This section follows a search among 14 crystals that contain vanadium for a volume per atom of 11.63 Å³, within 0.90 Å³, in which the candidates are calculated one at a time with PBE in VASP 6.6.1.

Each candidate's mean atomic mass is known beforehand, as the following table shows.

| candidate | mean atomic mass (u) |
|---|---|
| Li2V (I4/mmm) | 22 |
| VMo3 (Cu3Au type) | 85 |
| VS3 (Pm-3n) | 37 |
| SrV (CsCl type) | 69 |
| VAl2N3 (P-3m1) | 24 |
| NbVS3 (P4mm) | 48 |
| Cs3V (Cu3Au type) | 112 |
| V2MoS6 (P-31m) | 43 |
| VSi (R-3m) | 40 |
| ZrV (R-3m) | 71 |
| VAl4N2 (P1) | 27 |
| VPdCl4 (P4/mmm) | 50 |
| V3F (Cu3Au type) | 43 |
| VAl3N4 (Pm-3m) | 23 |

The candidates are chosen with a rule drawn from earlier results for crystals that contain vanadium, in which those with a higher mean atomic mass have mostly shown a larger volume per atom. Taking ZrV as the first candidate, we obtain a volume per atom of 18.54 Å³. As the last result is too high, we move to VPdCl4, whose mean atomic mass is lower at 50 u, and obtain 22.96 Å³. The result for VPdCl4 has moved away from the target, against the rule of thumb, so the mean atomic mass cannot be all that counts. The search nevertheless goes on. As the last result is too high, we move to VAl4N2, whose mean atomic mass is lower at 27 u, and obtain 12.07 Å³. That agrees with 11.63 Å³ within the tolerance, so this crystal is the one we were looking for.